**Screening crystals of space group Amm2 by Debye temperature**

This search goes through 12 crystals of space group Amm2 one at a time, calculating the Debye temperature with PET-OMat-S in UPET, until one reaches 649.8 K within 10.0 K.

The table gives the volume per atom of each candidate, taken from earlier calculations.

```json
[
  {"candidate": "Zr2Ru3MoSi3", "volume per atom (Å³)": 15.38},
  {"candidate": "CuAg3Pd2Sn2", "volume per atom (Å³)": 17.48},
  {"candidate": "IrMoO5", "volume per atom (Å³)": 13.38},
  {"candidate": "Al3NiPtMo", "volume per atom (Å³)": 14.04},
  {"candidate": "Ga2In2AsP3", "volume per atom (Å³)": 24.30},
  {"candidate": "ZrCo2WO8", "volume per atom (Å³)": 13.68},
  {"candidate": "Ni3Ru7", "volume per atom (Å³)": 12.98},
  {"candidate": "Ti3VW2N6", "volume per atom (Å³)": 9.64},
  {"candidate": "In2NiCu2Ag3", "volume per atom (Å³)": 16.42},
  {"candidate": "Fe4NiCu2Pt", "volume per atom (Å³)": 12.27},
  {"candidate": "Al5CoNi2PtRu", "volume per atom (Å³)": 12.83},
  {"candidate": "MnCd3S4", "volume per atom (Å³)": 25.04}
]
```

The choice is guided by earlier results for crystals of space group Amm2: in these, a larger volume per atom usually comes with a lower Debye temperature.

First up is Ga2In2AsP3: its Debye temperature comes out at 316.1 K.

The result is below the target, so we moved to Fe4NiCu2Pt, whose volume per atom is smaller at 12.27 Å³. It gives 367.3 K.

Too low. A smaller volume per atom should help, so Ti3VW2N6 (9.64 Å³) comes next, giving 643.9 K.

This meets the target of 649.8 K, so it is the crystal in question.